### Choosing from films that contain aluminium by work function

Among 9 films that contain aluminium, the aim is one with a work function of 4.10 eV, within 0.04 eV. Candidates are calculated one after another with PBE in GPAW.

For each candidate, the mean nearest-neighbour distance is known from previous calculations:

```json
[
  {"candidate": "Al2Ni(001)", "crystal structure": "Immm", "film": "12.0 Å", "mean nearest-neighbour distance (Å)": 2.5630},
  {"candidate": "Al2Fe3Ru3(110)", "crystal structure": "–", "film": "8 Å, Ru at the surface", "mean nearest-neighbour distance (Å)": 2.5068},
  {"candidate": "ZrAl3(100)", "crystal structure": "I4/mmm", "film": "10.0 Å", "mean nearest-neighbour distance (Å)": 2.8375},
  {"candidate": "Al2CuAg2(001)", "crystal structure": "C2/m", "film": "4.6 Å", "mean nearest-neighbour distance (Å)": 2.6930},
  {"candidate": "TiAl4Cu(100)", "crystal structure": "P4/nmm", "film": "8.0 Å", "mean nearest-neighbour distance (Å)": 2.5271},
  {"candidate": "TiNbAl4(010)", "crystal structure": "Amm2", "film": "3.9 Å", "mean nearest-neighbour distance (Å)": 2.6936},
  {"candidate": "AlNi(110)", "crystal structure": "CsCl type", "film": "8.2 Å", "mean nearest-neighbour distance (Å)": 2.4592},
  {"candidate": "TaAl(11-20)", "crystal structure": "WC type", "film": "5.9 Å", "mean nearest-neighbour distance (Å)": 2.7527},
  {"candidate": "Zr3Hf2Al(11-20)", "crystal structure": "–", "film": "10 Å, Al at the surface", "mean nearest-neighbour distance (Å)": 3.0044}
]
```

Earlier results for films that contain aluminium show that those with a larger mean nearest-neighbour distance mostly have a smaller work function. I used this to choose the candidates. The first candidate is TaAl(11-20), with a work function of 3.83 eV. Below the target. Al2CuAg2(001) has a smaller mean nearest-neighbour distance, 2.6930 Å, and gives 4.24 eV. A straight line through the last two results puts the target at a mean nearest-neighbour distance of about 2.7134 Å. Of those left, TiNbAl4(010) comes nearest (2.6936 Å), and it gives 4.12 eV. That meets the target of 4.10 eV, and the search stops after three runs.